Which share of Te replaced by Se gives AgTe3 (Im-3m) a density of 7.03 g/cm³? The tolerance is 0.02 g/cm³. Runs with MACE-MPA-0 in MACE 0.3.16 settle this. The permitted settings are 0, 33.3, 66.7 and 100 %. Runs at other settings are not possible.

Run one is at 33.3 %. It gives 6.95 g/cm³. This is too low. One run does not show which way to go. A second run at 0 % gives 7.03 g/cm³. The tolerance is met. The search is complete after two runs.